In this example we want to find the biaxial strain in the (0001) plane at which the effective hole mass of NaLiS2 (P6_3/mmc) comes to 0.771 mₑ, within 0.006 mₑ. We answer this with calculations using WC in SIESTA. Only -3, -1.5, 0, +1.5 and +3 % are available as settings for the runs, and any answer must be chosen from among them.

The first run is made at 0 % and gives a value of 0.729 mₑ.

So far the result is too low. With only one point we do not know which way the setting should move, so a second run at +3 % follows, giving 0.774 mₑ. This is close enough to 0.771 mₑ to count as a match, so no further runs are needed. In total we made two runs.